Finding the right biaxial strain in the (0001) plane for a chosen density of states near the Fermi level in CoCuPt (P3m1)

We look for the biaxial strain in the (0001) plane that gives CoCuPt (P3m1) a density of states near the Fermi level of 1.044 states/eV per atom, within 0.010 states/eV per atom. Each run is a PBEsol calculation in FLEUR. These calculations start from structures that were already relaxed with PBE. Runs were possible at a fixed set of settings only. These were 0, +1.5, +3 and +4.5 %.

The search begins at 0 %, with a result of 0.972 states/eV per atom. With +3 %, the value is 1.074 states/eV per atom. This setting comes next because the first run, at one end of the range, gave a value that was too low. Only one side was left to try.

A straight line through the last two runs hits the target at about +2.1 %. The nearest available setting is +1.5 %. It gives 1.020 states/eV per atom. Between +1.5 % and +3 % there are no other settings to try. Their results fall on either side of 1.044 states/eV per atom, but neither is close enough. The nearer one is +1.5 %, which gives 1.020 states/eV per atom. A straight line between the two results crosses the target at about +2.2 %.

For reference, the table shows each run from the search above, in the order they were made.

| strain (%) | DOS within 0.2 eV of the Fermi level (states/eV per atom) |
|---|---|
| 0 | 0.972 |
| 3 | 1.074 |
| 1.5 | 1.020 |